The following question is considered: which of 14 crystals that contain cobalt has a volume per atom of 25.5 Å³, within 0.5 Å³? The volume per atom is obtained with vdW-DF-cx in SIESTA, one candidate after another. The table below lists the known mean atomic mass of each candidate.

```
candidate      structure  mean atomic mass (u)
InCo2Sb            P-6m2                  88.6
CoCuO2              R-3m                  38.6
MnCo           CsCl type                  56.9
In2Co3             P-3m1                  81.3
CoAgBi4           P2_1/c                 167.1
Co2AgIr           P4/mmm                 104.5
CoCuSn8             C222                 107.2
CoW6Mo             P-6m2                 157.2
CoCu2             I4/mmm                  62.0
CoPd2PtSi4            Pm                  72.4
CdCoF4              Cmmm                  41.2
Fe6CoMo            P-6m2                  61.2
CoSiGe      half-Heusler                  53.2
AlCoNi              P3m1                  48.2
```

In earlier results for crystals that contain cobalt, the volume per atom mostly rises with the mean atomic mass, a higher mean atomic mass going with a larger volume per atom. This trend guides the selection. As the first candidate, MnCo is taken. Its volume per atom comes out as 11.2 Å³. To raise the result, a crystal with a higher mean atomic mass is required, and CoAgBi4, with 167.1 u, is selected. It gives 25.6 Å³. The target of 25.5 Å³ is met within the tolerance, and the search among the crystals ends here.